**The density of states near the Fermi level of TaN (WC type) as a function of thickness of a film with (11-20) faces**

At which thickness of a film with (11-20) faces does the density of states near the Fermi level of TaN (WC type) come to 0.516 states/eV per atom, within 0.008 states/eV per atom? We answer this with PBE calculations in VASP 6.6.1. Calculations are available only at 4.4, 5.9, 7.4 and 8.9 Å.

A first run at 5.9 Å returns 0.576 states/eV per atom. A single run leaves the direction open, and the value is above the target. We therefore calculate at 4.4 Å as well and obtain 1.103 states/eV per atom. We reverse direction to 7.4 Å, since the previous step led away from the target. This gives 0.542 states/eV per atom. We continue in the same direction to 8.9 Å, since the previous step did not go far enough. This gives 0.521 states/eV per atom. With this, the search for 0.516 states/eV per atom is complete after four runs.